Which shear strain between [0001] and [1-100] gives Au5Sn (R32) a mean nearest-neighbour distance of 2.8928 Å? A deviation of up to 0.0010 Å is accepted. The mean nearest-neighbour distance is calculated with MS-PBEl in VASP 6.6.1. Runs are possible only at 0, +1.5, +3 and +4.5 %.

At 0 %, the result is 2.8980 Å.

The result is too high, and the first run sat at the edge of the range. So only one direction is left. Running +1.5 % gives 2.8923 Å.

Close enough to the target of 2.8928 Å. The search ends after two runs.

By interpolation, the exact target of 2.8928 Å lies at about +1.37 %.